A search of crystals of space group Pmm2 for a given formation energy

Out of 9 crystals of space group Pmm2, I looked for one with a formation energy of -2.47 eV/atom, within 0.10 eV/atom. Each candidate was calculated in turn using r2SCAN+rVV10 in the unnamed plane-wave code.

The following table shows the mean nearest-neighbour distance of each candidate, which was obtained in earlier calculations.

```
candidate    mean nearest-neighbour distance (Å)
SrCaTi2O6                                 2.0274
ReMo3S8                                   2.3912
BaZr2PbO6                                 2.1851
CaZr2PbO6                                 2.1079
MgGe5O6                                   1.9514
HfSi2GeO8                                 1.7942
NiCu7Ag2Ir2                               2.5654
MgSn5O6                                   2.1279
ReMo3Se8                                  2.5143
```

Among crystals of space group Pmm2, previous results show that the formation energy is mostly higher where the mean nearest-neighbour distance is larger, so the choice was guided by the mean nearest-neighbour distance.

First, ReMo3Se8 was calculated, and the result is -0.61 eV/atom.

The value is above the target, so the next candidate has a smaller mean nearest-neighbour distance. This is MgSn5O6 (2.1279 Å), which gives -1.60 eV/atom.

Since the result is too high, I moved to MgGe5O6, whose mean nearest-neighbour distance is smaller at 1.9514 Å, and this gives -1.36 eV/atom.

This is further from the target than before, despite the mean nearest-neighbour distance of MgGe5O6, so the mean nearest-neighbour distance alone cannot guide the search. I carried on nonetheless. Since the result is too high, I moved to HfSi2GeO8, whose mean nearest-neighbour distance is smaller at 1.7942 Å, and this gives -2.52 eV/atom.

This is within the tolerance, so this crystal is the one that was being looked for.